### Finding the strain along [001] under uniaxial stress that gives Al2O3 (C2/m) a set transverse strain

Goal: a transverse strain of -0.390 % ± 0.070 % for Al2O3 (C2/m), by varying the strain along [001] under uniaxial stress. Calculations: MACE-MPA-0, MACE 0.3.16. The available settings are -2.4, -1.2, +1.2 and +2.4 %, and no others.

The run at -1.2 % comes out at 0.355 %.
A crystal that is stretched in one direction usually shrinks across it. With the value too high, the search moves to +2.4 %, which gives -0.757 %.
The last two runs, joined by a straight line, point to about +1.2 %. At +1.2 %, the closest available, the result is -0.365 %.
This matches -0.390 % within the tolerance. The search ends after three runs.